The aim is to find, among 10 crystals that contain gallium, one with a density of 3.93 g/cm³ to within 0.10 g/cm³. Each candidate was calculated in turn with PBEsol in VASP 6.6.1.

Each candidate's mean atomic mass, already known, is given below.

```
candidate	mean atomic mass (u)
Al3GaAs2N2 (Fmm2)	41.1
Ga2Cu2Te3S (C2)	85.2
GaAl3N4 (I-42m)	25.8
AlGaPN (Cm)	35.4
GaAgO2 (P3m1)	52.4
Ga3InB2Sb6 (P3m1)	89.7
Ga3InAsN3 (P3m1)	55.1
Ga5Sb4N (I-4)	85.0
Sc3Ga2N5 (I4/mmm)	34.4
GaAgTeS (P3m1)	84.3
```

The choice is guided by earlier results for crystals that contain gallium: in these, a higher mean atomic mass usually comes with a higher density.

Starting with Sc3Ga2N5, we obtain 5.39 g/cm³. That is too high, so next is a crystal with a lower mean atomic mass: GaAl3N4, at 25.8 u. It gives 4.01 g/cm³. So this is the one, and the search is complete after two runs.